This entry searches for the share of C replaced by Si at which C (diamond) has a mean nearest-neighbour distance of 2.2183 Å, within 0.0500 Å. All runs use r2SCAN in VASP. Runs are available only at 0, 37.5, 50, 87.5 and 100 %.

Starting at 100 % gives 2.3555 Å.
Since the first value was too high and came from an end setting, the search can only move one way. It moves to 50 %, which gives 1.8859 Å.
A linear estimate from the last two runs puts the target at about 85 %. The next run is at 87.5 %, the nearest setting. Result: 2.1301 Å.
The search ends without a match. 87.5 % and 100 % are neighbours, and 2.2183 Å falls between their results. Neither is close enough. Closest: 87.5 % at 2.1301 Å. Linear interpolation puts the target near 92 %.